Our question: among 11 crystals of three elements, which one has a minimum direct gap of 7.52 eV, to within 0.30 eV? Each candidate is calculated separately with r2SCAN in the unnamed code.

Earlier calculations give the formation energy for every candidate, as shown in the following table.

| candidate | formation energy (eV/atom) |
|---|---|
| Cs2GeF6 (Fm-3m) | −3.019 |
| ZnCd2S3 (C2) | −0.873 |
| BaZrO3 (cubic perovskite) | −3.599 |
| WSnO5 (Amm2) | −1.936 |
| MgSnSe3 (R-3) | −0.775 |
| SiGeO4 (C2/m) | −2.235 |
| MgTiSe3 (R-3) | −1.283 |
| Li2ClF (P3m1) | −2.502 |
| CaZrF6 (Fm-3m) | −4.113 |
| Ca3SiTe (P-6m2) | −0.907 |
| LuTaO4 (Pmn2_1) | −3.337 |

Among crystals of three elements, earlier results show that the minimum direct gap is mostly smaller when the formation energy is higher. This guides our choice of candidate.

1. To begin, we take SiGeO4, which gives 5.36 eV.
2. Since the value falls short, we look for a lower formation energy. Cs2GeF6 has −3.019 eV/atom, and its result is 7.37 eV.

This is within the tolerance of the target, so this crystal is the one we were looking for.